### Setting biaxial strain in the (110) plane so that BaS (rock salt) has the wanted density

The aim is to find the biaxial strain in the (110) plane at which BaS (rock salt) has a density of 4.50 g/cm³, to within 0.01 g/cm³. The runs use PBEsol in Quantum ESPRESSO. Only the settings -2.4, -1.6, -0.8 and 0 % are available, so the search is limited to these values.

The first run, at 0 %, gives 4.41 g/cm³. Because stretching a crystal usually lowers its density and the current value is too low, the next setting to try is -1.6 %. This yields 4.50 g/cm³. The result matches the target within the tolerance, so we stop here.